Search among 9 crystals that contain tungsten for a density of states near the Fermi level of 0.31 states/eV per atom, tolerance 0.02 states/eV per atom. Method: r2SCAN in VASP 6.6.1, one candidate per run.

From earlier calculations, the mean nearest-neighbour distance of every candidate is known. It is listed below.

| candidate | structure | mean nearest-neighbour distance (Å) |
|---|---|---|
| TaWSi | Ima2 | 2.556 |
| TaWMo | Amm2 | 2.758 |
| Hf3VWC5 | R3m | 2.215 |
| Al5W3 | Pmmm | 2.666 |
| HfWC | P3m1 | 2.185 |
| TiWCN | R3m | 2.129 |
| WSi2C3 | P3m1 | 1.910 |
| TaWMoP3 | Amm2 | 2.474 |
| HfW | R-3m | 2.959 |

Guide for the choice: among crystals that contain tungsten, a larger mean nearest-neighbour distance has mostly come with a higher density of states near the Fermi level in earlier results.

Run 1 is TaWMoP3. The density of states near the Fermi level comes out at 0.42 states/eV per atom. The result is above target. We move to a smaller mean nearest-neighbour distance and pick Hf3VWC5 (2.215 Å). Result: 0.31 states/eV per atom. This is the crystal in question, and the search is done.